This section finds the share of As replaced by Sb at which AlInAsP (Pm) has a mean nearest-neighbour distance of 2.471 Å, within 0.003 Å. The runs use SevenNet-l3i5 in SevenNet. Runs are available only at 0, 25, 50, 75 and 100 %.

Starting at 0 %, the value is 2.463 Å. The opening run used the extreme setting at one end. Its result was too low. So the search moves inward to 25 %. This gives 2.477 Å. Neither 0 % nor 25 % reaches 2.471 Å within the tolerance, though the target lies between their results. These two settings are neighbours, so no setting fits. Of the two, 25 % is closer, with 2.477 Å. A straight line through both results meets the target near 14 %.